Search over strain along [100] under uniaxial stress for a chosen transverse strain of Y2Sc3N5 (C2/m)

For Y2Sc3N5 (C2/m), the strain along [100] under uniaxial stress is varied until the transverse strain reaches 0.6 % within 0.1 %. Each run is a PET-OMAD-S calculation in UPET 0.3.1. No values are stored for settings other than -3, -1.5, +1.5 and +3 %.

The first run, at -1.5 %, gives 0.3 %. So far the result is too low, and a crystal that is stretched in one direction usually shrinks across it. This points to -3 % as the next setting. It gives 0.6 %. This is within the tolerance, so the search ends here.